### Finding the biaxial strain in the (100) plane that gives CdP2 (Pna2_1) a chosen mean nearest-neighbour distance

Our task is to find the biaxial strain in the (100) plane for which the mean nearest-neighbour distance of CdP2 (Pna2_1) comes to 2.3005 Å, allowing a deviation of 0.0007 Å. The calculations are done with PBEsol in VASP. Runs were not possible at arbitrary settings. We could use -1, 0, +1 and +2 % and no others.

To start, we try 0 %, which gives 2.2909 Å. The result so far is too low. Since stretching a crystal usually moves its atoms apart, the next setting should lie on the side that corrects this, so we ran +1 %, which gave 2.2955 Å. The last two runs define a straight line, and it meets the target at about +2.1 %. Since +2 % is the nearest setting we can use, we run there and find 2.3001 Å. That is close enough to the target of 2.3005 Å, and no further runs were needed. In total the search took three runs.